Search for the biaxial strain in the (001) plane that brings the volume per atom of MgCu2 (cubic Laves) to 14.221 Å³, within 0.030 Å³. The values are calculated with PBEsol in VASP. The set of possible settings is fixed. It consists of -2, -1, 0, +1 and +2 %.

First run: 0 %, giving 13.938 Å³.

Because stretching a crystal usually gives it more volume and the current value is too low, the next setting to try is +1 %. This yields 14.069 Å³.

From the last two runs, a straight line puts the target at about +2.2 %. At +2 % the value is 14.207 Å³.

The target was 14.221 Å³. This result is within the tolerance, so the search ends.